Among 9 crystals that contain phosphorus, we look for one with a band gap of 1.31 eV, within 0.04 eV. Each candidate is calculated in turn, using WC in FLEUR. The geometries used here come from an earlier relaxation with PBEsol. The candidates and their known mean atomic masses are as follows.

| candidate | structure | mean atomic mass (u) |
|---|---|---|
| AlCuBi2P2 | C2 | 95.1 |
| LaCuPS | P4/nmm | 66.4 |
| Ca2PCl | R-3m | 36.6 |
| Al3BP4 | P-43m | 27.0 |
| AlB3P4 | P-43m | 22.9 |
| Cs4PCl | P-6m2 | 99.7 |
| In2Ni3PBr | R3m | 73.8 |
| BaCd2P2 | P-3m1 | 84.8 |
| In2PN | P-4m2 | 68.7 |

In earlier results for crystals that contain phosphorus, candidates with a higher mean atomic mass have mostly had a smaller band gap, which points the search in a useful direction. The first candidate is Cs4PCl, with a band gap of 0.31 eV. That is too low, so next we take a crystal with a lower mean atomic mass: Ca2PCl, whose mean atomic mass is 36.6 u. It gives 1.34 eV. The calculation for Ca2PCl gives 1.34 eV, which is within the tolerance. The search took two runs.